## A search over thickness of a film with (010) faces for a target mean nearest-neighbour distance of WP2 (Cmc2_1)

Using LDA in VASP 6.6.1, we look for the thickness of a film with (010) faces at which the mean nearest-neighbour distance of WP2 (Cmc2_1) comes to 2.2674 Å, with a tolerance of 0.0008 Å. Only the settings 5.5, 11.1, 16.6 and 22.2 Å are open to us for calculations.

We begin with a run at 16.6 Å, which gives 2.2651 Å. This is too low, and one run does not show which way to move, so we make a second run at 22.2 Å. It gives 2.2638 Å. We reverse the direction and run at 11.1 Å, on the other side, which gives 2.2672 Å. Since the value is within the tolerance, the search ends.